We look among 14 crystals of space group R3m that contain nitrogen for a density of 4.00 g/cm³ within 0.20 g/cm³, calculating one candidate after another with PET-OMAD-S in UPET. Already available for all candidates is the mean atomic mass:

```
candidate   mean atomic mass (u)
VMo2Si2N5                  36.90
Mg4Si3SnN8                 25.77
Al3In2As4N                 62.43
HfTi3CN3                   47.02
ScAlN2                     24.99
MgGeN2                     31.24
ScGaN2                     35.67
ZrHfCN                     73.93
YSc2Ga2N5                  38.83
AlBN2                      16.45
Ga8SbP5N2                  53.90
ScInN2                     46.95
LiCNO                      12.24
InAlN2                     42.45
```

In earlier results for crystals of space group R3m that contain nitrogen, mean atomic masses and densities mostly rise together, a higher mean atomic mass going with a higher density. This guides the choice. The first candidate is InAlN2, with a density of 5.46 g/cm³. Too high. Next is MgGeN2, whose mean atomic mass is lower (31.24 u). Result: 4.33 g/cm³. By a straight line through the last two results, the target lies at a mean atomic mass of about 27.97 u, so Mg4Si3SnN8 (25.77 u) is next: 3.68 g/cm³. The search closes without a find. Between 25.77 u and 31.24 u, where the results and the guiding rule put the mean atomic mass of the wanted crystal, there is no untried candidate. Of all results, the one for Mg4Si3SnN8 came closest, at 3.68 g/cm³.